This brief looks for the biaxial strain in the (001) plane at which AlGa6Sb7 (Imm2) has a volume per atom of 28.502 Å³, to within 0.020 Å³. The calculations use PBEsol and are run with VASP. For reference, the available settings are -0.5, 0, +0.5 and +1 %, and no others.

The first run, at 0 %, gives 28.664 Å³.

A value that is too high calls for a change of setting, and stretching a crystal usually gives it more volume. The next choice is -0.5 %, with a result of 28.510 Å³.

This lies within the tolerance, so the search ends after two runs.